Target: a formation energy of -0.5572 eV/atom, tolerance 0.1000 eV/atom, among 12 crystals of space group C222_1. The calculations use MACE-MPA-0 in MACE 0.3.16 and treat one candidate at a time. The mean nearest-neighbour distance of each candidate is known from earlier calculations and appears below.

| candidate | mean nearest-neighbour distance (Å) |
|---|---|
| CO2 | 1.400 |
| GeO2 | 1.753 |
| Ga3AsP2 | 2.399 |
| SiO2 | 1.620 |
| Lu3TaO7 | 2.080 |
| Ga3Sb2P | 2.488 |
| Na2HgSiO4 | 1.889 |
| AlGa2P3 | 2.382 |
| AlGaBP3 | 2.142 |
| SnO2 | 1.954 |
| NaLiAl2O4 | 1.868 |
| Na2MgSiO4 | 1.862 |

Among crystals of space group C222_1, earlier results show that a larger mean nearest-neighbour distance mostly goes with a higher formation energy. This guides the choice.

The candidate CO2 goes first and gives -0.9271 eV/atom. The value is too low. Next comes SiO2, with a larger mean nearest-neighbour distance of 1.620 Å, and it gives -2.9808 eV/atom. The result for SiO2 moves away from the target, against the rule of thumb, so the mean nearest-neighbour distance does not decide everything. Since the value is too low, we choose Ga3AsP2, whose mean nearest-neighbour distance is larger at 2.399 Å. Its result is -0.4081 eV/atom. From a straight line through the last two points, the target falls at a mean nearest-neighbour distance of about 2.354 Å. We take AlGa2P3 (2.382 Å), the nearest one left, and get -0.4961 eV/atom. This crystal is the one the search looks for, and the search ends after four runs.